**Target mean nearest-neighbour distance of YScAlN3 (I4mm) and the corresponding pressure**

The task is to find the pressure at which the mean nearest-neighbour distance of YScAlN3 (I4mm) reaches 2.0271 Å, to within 0.0008 Å. Calculations with CHGNet 0.3.0+D3(BJ) in the chgnet package are used to answer it. Runs are limited to 0, 3, 6, 9 and 12 GPa, and no intermediate settings are available.

A first calculation at 0 GPa yields 2.0476 Å.

With the current result too high, the search moves to 6 GPa, because pressure usually brings the atoms closer together. The new value is 2.0353 Å.

A straight line through the last two runs reaches the target at about 10.0 GPa. The nearest available setting is 9 GPa, which gives 2.0287 Å.

The step helped but did not go far enough. The next run, at 12 GPa, gives 2.0246 Å.

The bracketing settings 9 GPa and 12 GPa are neighbours, and neither brings the result within tolerance of the target, which is 2.0271 Å. Of the two, 9 GPa is closer, at 2.0287 Å. A linear fit between them meets the target at approximately 10.2 GPa.